Among 13 crystals that contain magnesium, a crystal with a band gap of 2.476 eV, within 0.100 eV, was sought. Candidates were calculated one after another using PBEsol in SIESTA 5.4.2. The following values of mean nearest-neighbour distance, one per candidate, came from earlier calculations.

```
candidate	mean nearest-neighbour distance (Å)
MgZn3O4 (P-43m)	1.97
MgZnSe2 (Cm)	2.49
Mg4Te2SeS (Cm)	2.58
MgSnAs2 (Ima2)	2.77
Sr4MgCdSi4O14 (P-4)	1.81
Mg4ZnO5 (C2/m)	2.11
MgTe2 (Pa-3)	2.85
Lu2MgGa (Heusler)	3.05
MgH2 (Pa-3)	1.96
Mg3Cd2O5 (Immm)	2.15
Li3Mg (P6_3/mmc)	3.01
Mg2Zn3Cd2HgTe8 (Cm)	2.71
BaMgSi (P4/nmm)	3.02
```

For crystals that contain magnesium, earlier results indicated that band gap mostly fell as mean nearest-neighbour distance rose, with a larger mean nearest-neighbour distance giving a smaller band gap. Candidates were chosen accordingly. The first calculation, for Sr4MgCdSi4O14, gave 3.948 eV. Since the last result exceeded the target, Mg3Cd2O5 was tried next, as its mean nearest-neighbour distance of 2.15 Å was larger. It gave 1.370 eV. A straight line through the last two results gave about 2.00 Å for the mean nearest-neighbour distance at the target. The candidate left closest to this was MgZn3O4, at 1.97 Å, and it gave 1.363 eV. Against the rule of thumb, the value for MgZn3O4 lay further from the target, so mean nearest-neighbour distance was not all that counted. More candidates followed. Being too low, the value called for a crystal with a smaller mean nearest-neighbour distance. MgH2, at 1.96 Å, was chosen and gave 2.507 eV. The tolerance was met with this crystal, and the search ended.